Which of the crystals that contain zinc has the required formation energy

Among 15 crystals that contain zinc, we want the one whose formation energy lies within 0.0500 eV/atom of -1.8793 eV/atom. We calculate the formation energy for one candidate at a time with LDA, using SIESTA. Earlier calculations give the following values of mean nearest-neighbour distance for the candidates:

\begin{tabular}{lr}
\hline
candidate & mean nearest-neighbour distance (Å) \\
\hline
Zn3CuS4 (P-43m) & 2.26 \\
MgZnTe2 (P3m1) & 2.67 \\
Zn2BiBr (R3m) & 2.64 \\
Mg2ZnCdSO3 (Pm) & 2.02 \\
CdZnS2 (Ima2) & 2.36 \\
ZnBi2 (I4/mmm) & 3.00 \\
Zn4Hg2Te3Se3 (P3m1) & 2.51 \\
ZnPbSe2 (I4/mcm) & 2.67 \\
Zn3CdTe2S2 (P3m1) & 2.44 \\
SrZn2As2 (P-3m1) & 2.62 \\
Cu2ZnSnS4 (Aem2) & 2.27 \\
Zn4TeSe2S (Cm) & 2.40 \\
HfZn2 (cubic Laves) & 2.65 \\
MgZnSi2Sb2As2 (C2) & 2.47 \\
TiZnBr6 (R-3) & 2.50 \\
\hline
\end{tabular}

In earlier results for crystals that contain zinc, candidates with a larger mean nearest-neighbour distance mostly showed a higher formation energy. That trend guides the selection here.

We start with MgZnSi2Sb2As2. It gives -0.0413 eV/atom. Too high. We move to a crystal with a smaller mean nearest-neighbour distance, namely Mg2ZnCdSO3 (2.02 Å), which gives -1.9084 eV/atom. That meets the requirement, and this crystal is the one the search was after. The search took two runs.